This section looks for a maximum gap near the Fermi level of 4.0 eV, to within 0.1 eV, among 14 point defects in crystals that contain aluminium. The maximum gap near the Fermi level of each candidate is computed separately with PBEsol in VASP. Earlier calculations give the distance to the site's neighbours for every candidate, as shown in the following table.

| candidate | crystal structure | defect | mean distance to neighbours (Å) |
|---|---|---|---|
| AlGaCu2O4 | P-3m1 | In-doped, cell of 32 atoms | 2.109 |
| AlAgO2 | P6_3/mmc | Sn-doped, cell of 32 atoms | 2.053 |
| AlGa4AsP4 | R3m | Pb-doped, cell of 30 atoms | 2.661 |
| KAlSiO4 | P6_3 | In-doped, cell of 42 atoms | 2.013 |
| AlGa2N3 | I-4m2 | Ge-doped, cell of 30 atoms | 2.279 |
| Al5InP6 | C222 | Te-doped, cell of 24 atoms | 2.711 |
| CsAlO2 | Fd-3m | Sn-doped, cell of 32 atoms | 2.001 |
| InAlN2 | R3m | Sn-doped, cell of 28 atoms | 2.071 |
| AlN | wurtzite | Ge-doped, cell of 48 atoms | 2.012 |
| InAlSb2 | P-4m2 | Si-doped, −2.25% biaxial strain in the (001) plane, cell of 32 atoms | 2.624 |
| Al2O3 | R-3c | Li-doped, cell of 40 atoms | 2.051 |
| Al3GaSb4 | R3m | 8.33% Zn | 2.608 |
| Al2Ga3As2P3 | R3m | Zn-doped, cell of 30 atoms | 2.407 |
| ZnAl2S4 | I-4 | 10% Ge | 2.403 |

Earlier results for point defects in crystals that contain aluminium show that those with a larger distance to the site's neighbours mostly have a smaller maximum gap near the Fermi level. This trend guides the choice of candidates. The search begins with ZnAl2S4 with 10% Ge. Its maximum gap near the Fermi level is 1.7 eV. The result falls short of the target. The next candidate therefore has a smaller distance to the site's neighbours: In-doped KAlSiO4 (2.013 Å), which gives 4.0 eV. The target of 4.0 eV is met by In-doped KAlSiO4, with 4.0 eV. The search took two runs.